Searching crystals of space group I-42d for a target volume per atom

The task is to find, among 14 crystals of space group I-42d, one with a volume per atom of 18.16 Å³ within 0.80 Å³. Candidates are calculated one after another using PET-MAD-S 1.6 in UPET.

We already know the mean atomic mass of all the candidates. The values are listed below.

\begin{tabular}{lr}
\hline
candidate & mean atomic mass (u) \\
\hline
NaPN2 & 20 \\
InCuTe2 & 108 \\
Si2GeN4 & 26 \\
GaCuS2 & 49 \\
GeSnP2 & 63 \\
CdSnBi2 & 162 \\
ZnBeO2 & 27 \\
GaAgSe2 & 84 \\
Hg2TeS & 140 \\
NaInS2 & 50 \\
Mg2GeO4 & 26 \\
CdSnP2 & 73 \\
KGaSe2 & 67 \\
TlAgS2 & 94 \\
\hline
\end{tabular}

Among crystals of space group I-42d, a higher mean atomic mass has mostly gone with a larger volume per atom in earlier results. This helps us decide which candidate to try.

We start with Hg2TeS. Its volume per atom is calculated to be 30.47 Å³. The value lies above the target, and the next choice is therefore GaAgSe2, with a lower mean atomic mass of 84 u. Its result is 24.87 Å³. Since the value is too high, we try NaInS2, whose mean atomic mass is lower at 50 u. The result is 26.46 Å³. The rule of thumb fails here: NaInS2 lies further from the target than before. The mean atomic mass is not all that counts, and the search continues. To bring the value down, we pick a crystal with a lower mean atomic mass: Si2GeN4, at 26 u. This gives 10.06 Å³. Too low. A higher mean atomic mass should help, so GaCuS2 is next, with a mean atomic mass of 49 u. It gives 18.64 Å³. As this falls within the tolerance, the search ends with this crystal, after five runs in total.